Looking for the pressure that puts the volume per atom of YCo5 (P6/mmm) at 13.11 Å³ to within 0.01 Å³, using PBEsol calculations in the unnamed plane-wave code. The available settings are limited to 0, 0.3, 0.7, 1.5, 3 and 5 GPa, and the answer must be sought among these.

Starting point 0 GPa, result 13.16 Å³.

0.7 GPa is the next setting to try, since the current value is too high and pressure lowers the volume per atom. It comes out at 13.11 Å³.

That meets the target: 0.7 GPa gives 13.11 Å³, after two runs.